The question is at which isotropic strain the volume per atom of ZnGeP2 (chalcopyrite) equals 20.57 Å³, to within 0.09 Å³. It is answered by PBEsol calculations carried out in the unnamed code. Runs are available only at the following settings: 0, +0.75, +1.5, +2.25 and +3 %.

At +2.25 %, the calculated value is 21.05 Å³.

Because a stretched lattice has more volume per atom, and the value obtained so far is too high, the search moves to +1.5 %. This run gives 20.59 Å³.

This meets the target within the tolerance, which concludes the search.